Finding the biaxial strain in the (001) plane that gives Ge4Se3S (Pm) a chosen band gap

Which biaxial strain in the (001) plane gives Ge4Se3S (Pm) a band gap of 1.40 eV, within 0.04 eV? To find out, we calculate the band gap with HSE06@PBE in GPAW 26.7.0 at several settings. We did not relax the structures with the same method: that step had already been done with rev-vdW-DF2. The choice is restricted to -1, 0, +1 and +2 %, since these are the only settings at which a run can be made.

We begin at -1 % and obtain 1.09 eV. An extreme setting was used first, and it produced a value below what we want. The search can only go one way from there. The next run, with +1 %, gives 1.54 eV. A linear estimate from the last two runs puts the target near +0.4 %. The nearest setting we can use is 0 %, and it gives 1.32 eV. The target of 1.40 eV lies between the results for 0 % and +1 %, two neighbouring settings, but neither result is within the tolerance. The closer of the two is 0 %, with 1.32 eV. A straight line between the two results reaches the target at about +0.4 %.